Target: a shear modulus of 25.52 GPa, within 0.90 GPa, among 8 crystals that contain aluminium. Each candidate is calculated separately with SevenNet-l3i5 in SevenNet. Values of the formation energy from earlier calculations are given for each candidate in the table below.

| candidate | formation energy (eV/atom) |
|---|---|
| Al4Sb2AsP (R3m) | -0.32 |
| AlInAg2O4 (P-1) | -1.47 |
| Al2Ga2InAs5 (Imm2) | -0.38 |
| Al3Ga3As2P4 (Pmm2) | -0.50 |
| Sc2ZnAl (P4/mmm) | -0.45 |
| Al2Cl3F3 (Fmmm) | -2.34 |
| Al3InSb2AsP (Cm) | -0.28 |
| LuTa2AlO8 (P2) | -3.06 |

Earlier results for crystals that contain aluminium show that those with a higher formation energy mostly have a lower shear modulus. This guides the choice of candidates.

The first candidate is AlInAg2O4. Its shear modulus comes out as 39.59 GPa.

The value is above the target. The next candidate, Sc2ZnAl, has a higher formation energy (-0.45 eV/atom) and gives 24.92 GPa.

This meets the target within the tolerance, and the search among the crystals ends here.